### Choosing the biaxial strain in the (001) plane that gives KTaO3 (cubic perovskite) a target density

Using MACE 0.3.16 and MACE-MPA-0, we search for the biaxial strain in the (001) plane at which KTaO3 (cubic perovskite) reaches a density of 6.96 g/cm³ within 0.02 g/cm³. Calculations are available only at the following settings: -1.6, -0.8, 0, +0.8 and +1.6 %.

To start, we try 0 %, which gives 6.80 g/cm³. Recall that stretching a crystal usually lowers its density. The value so far being too low, the next run takes -1.6 %, and the result is 6.97 g/cm³. With this result inside the tolerance, the search ends after two runs.